### Ni2Pd2SiGe3 (Pm): volume per atom against biaxial strain in the (001) plane

We look for the biaxial strain in the (001) plane that brings the volume per atom of Ni2Pd2SiGe3 (Pm) to 14.625 Å³. A deviation of 0.020 Å³ is allowed. The method is PBE, in CP2K 2026.2. Runs are possible only at -3, -2, -1 and 0 %.

The first run is at 0 %. It gives 14.988 Å³. The value so far is too high. We know that stretching a crystal usually gives it more volume. So the next setting is -1 %. It gives 14.864 Å³. The last two runs give a straight line. It reaches the target at about -2.9 %. We run at -3 %, the nearest setting, and get 14.630 Å³. The value lies within the tolerance, so we stop.